Looking for the right mean nearest-neighbour distance among crystals of space group I-4

We are looking for a crystal with a mean nearest-neighbour distance of 2.50 Å, within 0.05 Å, among 10 crystals of space group I-4. The mean nearest-neighbour distance of each candidate is calculated with WC in GPAW 26.7.0, one by one. What we already know is the mean atomic mass of each crystal:

```
candidate   mean atomic mass (u)
CaIn2Te4                     111
Ga4SbAs5                      78
BPO4                          18
In2CdTe4                     122
AlPO4                         20
Be2GeSnAs4                    64
BSbO4                         33
GaPO4                         27
BAsO4                         25
In2AgAuS4                     83
```

Among crystals of space group I-4, a higher mean atomic mass has mostly gone together with a larger mean nearest-neighbour distance in earlier results. That helps decide which candidate to try.

The search begins with AlPO4, giving 1.58 Å. That falls short of the target, which points to a higher mean atomic mass. The choice is In2AgAuS4, with a mean atomic mass of 83 u, and it comes out at 2.49 Å. With this result, the search is over: this is the crystal we wanted, found after two runs.